Question: at which strain along [0001] under uniaxial stress does the maximum zone-centre phonon frequency without LO shift of Al3SbAs2 (P3m1) come to 365 cm⁻¹, within 1 cm⁻¹? I answer it with PBEsol calculations in VASP. The available settings are -1.5, -0.75, 0, +0.75 and +1.5 %, and nothing in between.

First run, at 0 %: 368 cm⁻¹. Too high, direction unknown. I try -0.75 % and get 371 cm⁻¹.

A straight line through the last two runs reaches the target at about +0.75 %. The nearest setting available is +0.75 %, which gives 365 cm⁻¹. This result is within the tolerance, so no further runs are needed.